Using VASP at the PBEsol level, we looked for a crystal among 14 crystals that contain fluorine whose volume per atom is 12.10 Å³, within 0.40 Å³, one calculation at a time.

The candidates with their known mean atomic mass:

| candidate | mean atomic mass (u) |
|---|---|
| MgHgHF3 (Cmcm) | 47.1 |
| Ca2Cl3F (Pn-3m) | 34.3 |
| KBe2BO3F2 (R-3c) | 17.1 |
| Cs3RbF4 (Pm-3m) | 70.0 |
| Rb2SiF6 (Fm-3m) | 34.8 |
| Na2CrNiF7 (Imma) | 26.3 |
| CdCoF4 (Cmmm) | 41.2 |
| SrBrF (P4/nmm) | 62.2 |
| Na2LiF3 (Immm) | 18.3 |
| CsKAg2F6 (I422) | 50.2 |
| KHF2 (R-3m) | 19.5 |
| Ga4N3F3 (Cm) | 37.8 |
| LiAgH2F4 (P2/m) | 24.1 |
| NbO2F (P4/mmm) | 36.0 |

Earlier results for crystals that contain fluorine suggest that the volume per atom is mostly larger where the mean atomic mass is higher, and the search uses this as a guide.

The search starts with Ca2Cl3F, giving 21.97 Å³.

The result is above the target, so we moved to KBe2BO3F2, whose mean atomic mass is lower at 17.1 u. It gives 11.85 Å³.

This crystal matches the target of 12.10 Å³, and the search stops.